### Selecting one of the point defects in crystals that contain oxygen by change in volume per atom

The aim was to find, among 12 point defects in crystals that contain oxygen, one whose change in volume per atom is 18.2 % to within 0.7 %. I used r2SCAN in VASP 6.6.1 and calculated one candidate at a time. The following table shows, for every candidate, the distance to the site's neighbours known from earlier calculations.

| candidate | crystal structure | defect | mean distance to neighbours (Å) |
|---|---|---|---|
| WSnO4 | P2_13 | Ga-doped, cell of 24 atoms | 1.927 |
| Sr3HfTi2O9 | P-3m1 | Ni-doped, cell of 30 atoms | 1.890 |
| SiO2 | P3_121 | B-doped, cell of 27 atoms | 1.463 |
| Sc2TaNbO8 | P2 | Y-doped, cell of 24 atoms | 2.246 |
| SrTiO3 | cubic perovskite | Cu-doped, cell of 35 atoms | 1.977 |
| Ba2YCu3O7 | Pmmm | 14.3% Cl | 2.375 |
| ScTaSi2O8 | I-4m2 | Ge-doped, cell of 36 atoms | 1.725 |
| La2O3 | P-3m1 | 16.7% Si | 3.348 |
| MgCdSn2O6 | R3 | Nb-doped, cell of 40 atoms | 2.025 |
| RhO2 | P4_2/mnm | Sb-doped, cell of 24 atoms | 1.977 |
| HfTiO4 | Pmc2_1 | Ta-doped, cell of 24 atoms | 1.924 |
| MgWO4 | P2/c | Te-doped, cell of 24 atoms | 1.938 |

Among point defects in crystals that contain oxygen, earlier results show that those with a larger distance to the site's neighbours mostly have a larger change in volume per atom. I used this to guide the choice.

My first calculation was for Ge-doped ScTaSi2O8. The result is 1.4 %. That is too low, so I turned next to a crystal with a larger distance to the site's neighbours: Ba2YCu3O7 with 14.3% Cl, whose distance to the site's neighbours is 2.375 Å. It gives 17.8 %. This crystal is the one I was looking for.